## Search over strain along [010] under uniaxial stress for the volume per atom of MgZnCdHg3Te6 (P1)

Which strain along [010] under uniaxial stress brings the volume per atom of MgZnCdHg3Te6 (P1) to 32.883 Å³, within 0.020 Å³? LDA calculations in CP2K are made at several settings to find out. Runs are available only at 0, +1.2, +2.4 and +3.6 %.

The run at 0 % comes first and gives 32.483 Å³. So far the value was too low. The next setting, +1.2 %, lies on the side indicated by the fact that stretching a crystal usually gives it more volume. Its result was 32.614 Å³. A linear estimate points to roughly +3.7 %, so the next run is at the nearest setting, +3.6 %. It gives 32.871 Å³. The value is close enough to the target, so no further run is needed. The search took three runs.